The question here is which of 11 crystals with the half-Heusler structure has a minimum direct gap of 0.815 eV to within 0.060 eV. We calculate the minimum direct gap candidate by candidate with G0W0@PBE, using VASP. The geometries used throughout were relaxed beforehand with r2SCAN, a different method from the one used for the properties.

The table below gives the mean atomic mass of each candidate, which is known beforehand.

\begin{tabular}{lr}
\hline
candidate & mean atomic mass (u) \\
\hline
TiCoSb & 76.19 \\
ZrSeO & 62.06 \\
NbFeSb & 90.17 \\
ZrTeO & 78.27 \\
TiRuTe & 92.18 \\
YOF & 41.30 \\
ZrSO & 46.43 \\
YNiBi & 118.86 \\
VFeBi & 105.26 \\
TiPtGe & 105.19 \\
RbAgSe & 90.77 \\
\hline
\end{tabular}

Earlier results for crystals with the half-Heusler structure show that those with a higher mean atomic mass mostly have a smaller minimum direct gap, and we use this to guide the choice among them. First in line is VFeBi. Its minimum direct gap is 0.929 eV. To bring the result down, we pick a crystal with a higher mean atomic mass, namely YNiBi (118.86 u), and obtain 0.814 eV. This is close enough to 0.815 eV to satisfy the tolerance, and we take this crystal as the result.